Which of 9 crystals of three elements has a formation energy of -0.66 eV/atom, within 0.06 eV/atom? The formation energy is calculated with PBE+U in VASP 6.6.1, one candidate at a time. Earlier calculations give the volume per atom of each candidate:

| candidate | structure | volume per atom (Å³) |
|---|---|---|
| Gd3Au5Ru | R-3 | 21.67 |
| LiNi3F7 | C2/c | 11.58 |
| Rb2MnO2 | Pbcn | 20.66 |
| NiMoO4 | C2/m | 12.64 |
| V2Cd3O7 | Cmc2_1 | 11.90 |
| Cr4Tl2O9 | P-3c1 | 11.77 |
| MnAg3F6 | R-3 | 15.87 |
| Ca2Mn3O5 | Cmmm | 13.55 |
| VTlO3 | Pbcm | 18.12 |

Earlier results for crystals of three elements show that a larger volume per atom mostly goes with a higher formation energy. This guides the choice.

The search starts with Ca2Mn3O5, which gives -2.27 eV/atom.

Below the target. Next is Gd3Au5Ru, whose volume per atom is larger at 21.67 Å³, giving -0.55 eV/atom.

By a linear estimate from the last two results, the target lies near a volume per atom of 21.15 Å³. The closest candidate left is Rb2MnO2 (20.66 Å³), which yields -1.57 eV/atom.

The search closes here. From the results and the rule used to pick candidates, the wanted volume per atom lies between 20.66 Å³ and 21.67 Å³, and none of the untried crystals has a value in that range. Closest so far: Gd3Au5Ru, with -0.55 eV/atom.